At which strain along [11-20] under uniaxial stress does the volume per atom of GaInSb2 (R3m) come to 31.852 Å³, to within 0.030 Å³? Calculations with PBEsol in the unnamed plane-wave code are used to answer this. Calculations are available only at the following settings: -2, -1, 0, +1 and +2 %.

At 0 %, the initial calculation yields 31.577 Å³. So far the result is too low. It is known that stretching a crystal usually gives it more volume. The search therefore moves to +1 %, which yields 31.713 Å³. The straight line defined by the last two runs meets the target at approximately +2.0 %. The next run is therefore made at +2 %, the nearest available setting, giving 31.851 Å³. This lies within the tolerance around the target of 31.852 Å³, and the search ends after three runs.